### Dependence of the ionisation energy of MgS (wurtzite) on thickness of a film with (11-20) faces

Calculations with HSEsol in VASP locate the thickness of a film with (11-20) faces that brings the ionisation energy of MgS (wurtzite) to 7.196 eV, within 0.004 eV. Structures had previously been relaxed with HSE06. Values exist only at 6, 10.1, 14.1 and 18.1 Å, with no intermediate settings.

A first calculation at 10.1 Å yields 7.157 eV. The result falls short of the target, and a single run fixes no direction, so a trial at 6 Å is made, giving 6.880 eV. Since the value moved away from the target, 14.1 Å, on the opposite side, is tried: 7.187 eV. Going further in the same direction, the run at 18.1 Å gives 7.196 eV. This is within the tolerance of the target, and the search ends.